The volume per atom of TiO2 (Pnma) as the biaxial strain in the (100) plane is varied

In this exercise we ask at which biaxial strain in the (100) plane the volume per atom of TiO2 (Pnma) reaches 11.636 Å³, within 0.020 Å³. We answer the question with HSE06 calculations in the unnamed plane-wave code. You are limited to the settings -1, 0, +1 and +2 %, and no runs can be made at values in between.

As a starting point we take +1 %, and the result is 11.494 Å³. Since the value is too low and stretching a crystal usually gives it more volume, there is no need to test settings on the other side. The next run, at +2 %, produces 11.634 Å³. This meets the target of 11.636 Å³ within the tolerance, and the search is complete.